Using VASP 6.6.1 at the PBEsol level, we search for the strain along [001] under uniaxial stress at which TiCo2 (cubic Laves) attains a volume per atom of 11.56 Å³, to within 0.01 Å³. No settings other than -3, -1.5, 0, +1.5 and +3 % were included in the calculations.

The first calculation, at +1.5 %, gives 11.74 Å³. The present value is too high. Because stretching a crystal usually gives it more volume, the appropriate next setting is −1.5 %, and this yields 11.62 Å³. A straight line through the last two runs reaches the target at approximately −3.0 %. The nearest available setting, −3 %, gives 11.56 Å³. This value meets the target within the tolerance, and no further calculations are required.

A chronological summary of all runs discussed above is provided in the table that follows.

```
strain (%)  volume per atom (Å³)
1.5                        11.74
−1.5                       11.62
−3                         11.56
```